The biaxial strain in the (0001) plane is varied until the mean nearest-neighbour distance of GaInS2 (P-6m2) equals 2.459 Å to within 0.001 Å. Each run is a calculation with PBE+D3(BJ) in GPAW. Runs can be carried out at 0, +0.75, +1.5 and +2.25 % only.

Starting at 0 %, the value obtained is 2.445 Å. With the value too low, the relation that stretching a crystal usually moves its atoms apart determines the side on which to continue. The run at +1.5 % returns 2.459 Å. The result matches the target within the tolerance, and the workflow stops after two runs.